Which of 10 films with (0001) faces has a work function of 4.605 eV, within 0.080 eV? Candidates are calculated one by one, using PBE in Quantum ESPRESSO 7.5. Earlier calculations give the following values of mean nearest-neighbour distance for the candidates.

```
candidate	crystal structure	film	mean nearest-neighbour distance (Å)
ZnPd3(0001)	P6_3/mmc	6.8 Å	2.73
GeSnCl(0001)	–	7 Å, H-capped, Cl at the surface	2.40
Li(0001)	hcp	5.1 Å	2.92
Pt2Si3(0001)	P6_3/mmc	18.1 Å	2.46
Ag(0001)	P6_3/mmc	4.8 Å	2.91
Cd(0001)	hcp	10.6 Å	3.03
Mg3Au(0001)	P6_3/mmc	4.3 Å	2.77
ScHf3(0001)	P6_3/mmc	10.1 Å	2.99
CuPd(0001)	–	8 Å, Pd at the surface	2.52
AlP(0001)	R-3m	19.7 Å	2.34
```

In films with (0001) faces, earlier calculations show the work function tending to be smaller when the mean nearest-neighbour distance is larger. Candidates are chosen with this in mind. Cd(0001) was calculated first and gives 3.833 eV. The value falls short of the target. We therefore moved to Mg3Au(0001), whose mean nearest-neighbour distance is smaller at 2.77 Å, and obtained 2.961 eV. Contrary to the rule of thumb, Mg3Au(0001) took the value further from the target, which shows that more than the mean nearest-neighbour distance is involved. Next comes AlP(0001), chosen for its smaller mean nearest-neighbour distance of 2.34 Å because the last result was too low, and it yields 4.584 eV. The result lies within tolerance of the target of 4.605 eV, so the search closes with this crystal.